Using PBE in Quantum ESPRESSO, we calculate the density of states near the Fermi level of 10 films with (110) faces that contain nitrogen one at a time until one reaches 0.194 states/eV per atom, within 0.010 states/eV per atom.

Each candidate's mean nearest-neighbour distance is known from earlier calculations. These values are shown below.

```
candidate       crystal structure                    film  mean nearest-neighbour distance (Å)
Zr2HfN3(110)               I4/mmm                   9.2 Å                                2.213
HfNbCN(110)                P4/mmm                   9.0 Å                                2.163
ZrHfCN(110)                P4/mmm                   9.2 Å                                2.222
Hf5CN4(110)                  I4/m                  20.4 Å                                2.220
Ti3Ta2N5(110)                   –  8 Å, Ta at the surface                                2.113
HfTi2CN2(110)              I4/mmm                   6.6 Å                                2.102
VMnN(110)                  I4_1md                   5.6 Å                                1.858
Ti4CN3(110)                P4/mmm                  10.7 Å                                2.078
ZrHfN2(110)                P4/mmm                   6.8 Å                                2.221
Hf3TiC2N2(110)               P4mm                   4.5 Å                                2.154
```

For films with (110) faces that contain nitrogen, earlier results indicate that the density of states near the Fermi level is mostly lower where the mean nearest-neighbour distance is larger. This relation helps in choosing which candidate to try.

The search starts with VMnN(110), whose density of states near the Fermi level is found to be 0.856 states/eV per atom. As the value is too high, the next candidate should have a larger mean nearest-neighbour distance. For ZrHfCN(110), with 2.222 Å, the calculation gives 0.201 states/eV per atom. Since this result falls within the tolerance, this is the crystal that was sought, found after two runs.